Target: a density of 6.17 g/cm³ ± 0.01 g/cm³ for GaSbTeSe2 (C2/m). Runs with PBE+D3(BJ) in VASP vary the biaxial strain in the (100) plane until the target is met. Runs are possible only at 0, +1, +2 and +3 %.

At 0 %, the first result is 6.21 g/cm³.

The current result is too high. It is known that stretching a crystal usually lowers its density. This points to +1 %, which gives 6.17 g/cm³.

This meets the target of 6.17 g/cm³ within the tolerance, and the search stops.